Which of 13 crystals that contain indium has a bulk modulus of 166.13 GPa within 6.00 GPa? To answer this, candidates were calculated one after another using SevenNet-l3i5 as implemented in SevenNet. Earlier calculations provide the formation energy for every candidate. These values are collected in the following table.

```
candidate      structure  formation energy (eV/atom)
YSc2In2N5           Cmcm                       -0.96
In3SbAs2            P3m1                       -0.18
Al4In4Sb3AsP4         Cm                       -0.27
Sc2AlInN4           P2/m                       -1.10
Mn2InB2             Cmmm                       -0.21
In8NiCuAg2          P422                       -0.05
In2Pd3PCl            R3m                       -0.49
Sc5InN6             C2/m                       -1.57
ScZn4InO7       P6_3/mmc                       -1.83
Lu3In2N5            C2/m                       -1.06
In4BiAsP2            R3m                       -0.11
AlIn5Sb2As4         C222                       -0.23
Sc2GaInO6          P-3m1                       -2.45
```

Among crystals that contain indium, a higher formation energy has in earlier results mostly gone with a lower bulk modulus. The selection of candidates was guided accordingly.

Starting with Al4In4Sb3AsP4, the calculated bulk modulus is 53.73 GPa. As the result falls short of the target, we turned to Sc5InN6, whose formation energy is lower (-1.57 eV/atom). The calculated value is 189.55 GPa. A straight line through the last two results puts the target at a formation energy of about -1.35 eV/atom. Of the remaining candidates, Sc2AlInN4 comes closest (-1.10 eV/atom), and it gives 185.00 GPa. This is too high, so a crystal with a higher formation energy was chosen next: YSc2In2N5, with a formation energy of -0.96 eV/atom. It gives 164.97 GPa. This crystal is therefore the one sought, and the search ends here.